The question was which of 12 films that contain sulfur has a surface energy of 0.341 J/m², within 0.010 J/m². We calculated the surface energy for one candidate at a time with PBEsol in GPAW.

Earlier calculations had given the mean nearest-neighbour distance for every candidate, as shown in the following table.

```
candidate	crystal structure	film	mean nearest-neighbour distance (Å)
Cd3SeS2(110)	Cmc2_1	12.6 Å	2.504
Ge2TeS(010)	Cm	10.0 Å	2.509
Cd2TeS(11-20)	P3m1	8.7 Å	2.548
CsLiS(11-20)	P6_3/mmc	8.5 Å	2.621
ZnGa2S4(101)	I-42m	4.7 Å	2.208
ZnCd3Se2S2(010)	Cm	8.3 Å	2.418
MgS2(11-20)	R-3m	9.8 Å	2.235
CdS(10-10)	wurtzite	10.7 Å	2.465
InTlS2(11-20)	R-3m	5.8 Å	2.608
Cd2SeS(100)	Pmn2_1	6.3 Å	2.500
ZnS(10-10)	P6_3mc	7.7 Å	2.212
Mg2SeS(010)	Pmmn	5.3 Å	2.572
```

For films that contain sulfur, earlier results indicated that the surface energy is mostly lower where the mean nearest-neighbour distance is larger. The choice was guided by this.

We started with CdS(10-10), which gave 0.394 J/m². This was too high, so a crystal with a larger mean nearest-neighbour distance came next: Ge2TeS(010), whose mean nearest-neighbour distance is 2.509 Å. It gave 0.375 J/m². A linear estimate gave about 2.588 Å for the mean nearest-neighbour distance. The closest candidate left was Mg2SeS(010), with 2.572 Å, and it came out at 0.386 J/m². Mg2SeS(010) did not follow the rule of thumb: its result lay further from the target. The mean nearest-neighbour distance was not all that mattered, so we kept going. Since the result was too high, we chose InTlS2(11-20), with a larger mean nearest-neighbour distance (2.608 Å). Its result was 0.485 J/m². The result of InTlS2(11-20) moved away from the target despite its mean nearest-neighbour distance, so the rule of thumb did not hold here. We continued. Since the result was too high, we chose CsLiS(11-20), with a larger mean nearest-neighbour distance (2.621 Å). Its result was 0.342 J/m². The target was met by CsLiS(11-20) at 0.342 J/m².